**Matching a required band gap within a set of crystals that contain silver**

Let us find, among 13 crystals that contain silver, one whose band gap is 1.76 eV within 0.09 eV. We calculate the candidates one by one with LAK in VASP. Keep in mind that the geometries come from an earlier relaxation with PBEsol. We already know the mean atomic mass of every candidate, as listed below.

| candidate | structure | mean atomic mass (u) |
|---|---|---|
| Cs2AgSbCl6 | Fm-3m | 70.8 |
| CuAgPtSn | F-43m | 121.3 |
| NaAgCl2 | R-3m | 50.4 |
| In4AgAuSn4 | C2 | 123.9 |
| AgInTe2 | I-42d | 119.5 |
| BaIn2AgRh | I4mm | 115.5 |
| KSc2AgSe4 | P2/m | 69.1 |
| AgMo3 | P4/mmm | 98.9 |
| AgReO4 | I4_1/a | 59.7 |
| Ag2PdPbO4 | I-4m2 | 74.2 |
| AgRu | Cmmm | 104.5 |
| Sc2AgAuO4 | P-6m2 | 57.3 |
| AgHF2 | R-3m | 36.7 |

To choose the next candidate, we use a trend from earlier results for crystals that contain silver: where the mean atomic mass is higher, the band gap is mostly smaller.

Starting with AgMo3, we get 0.00 eV. Since the result is too low, Sc2AgAuO4 comes next. Its mean atomic mass of 57.3 u is lower. The calculation gives 2.09 eV. Using a linear estimate through the last two points, we aim for a mean atomic mass of about 63.9 u. That leads us to AgReO4, with 59.7 u, and the result is 2.15 eV. The value for AgReO4 went the wrong way. This shows that the mean atomic mass is only a rough guide. Since the result exceeds the target, the next candidate has a higher mean atomic mass. This is Cs2AgSbCl6 (70.8 u), which gives 1.79 eV. This crystal fits the target, and the search is done.